Which of 12 crystals of space group Cmmm that contain nickel has a Debye temperature of 486 K, within 9 K? The Debye temperature was calculated for one candidate at a time with MACE-MPA-0 in MACE.

The known mean atomic masses of the candidates are as follows.

| candidate | mean atomic mass (u) |
|---|---|
| ScNi4Pt | 79 |
| LaNiPd4 | 104 |
| CoNi2Ru | 69 |
| FeNiBi2 | 133 |
| Ni3Ag | 71 |
| ZrTiNi4Si4 | 49 |
| Fe3Ni2Pt | 80 |
| Co2NiPt | 93 |
| MnNi5 | 58 |
| Fe5NiPt2 | 91 |
| YNi4Cu | 65 |
| LiZr2InNi | 73 |

Earlier results for crystals of space group Cmmm that contain nickel show that those with a higher mean atomic mass mostly have a lower Debye temperature. This tendency guides the choice of the next candidate. The search begins with Fe5NiPt2, which gives 336 K. To raise the result, a candidate with a lower mean atomic mass is needed. MnNi5, at 58 u, gives 483 K. Since the value is within the tolerance, this crystal is identified as the one sought, and no further candidates need to be examined.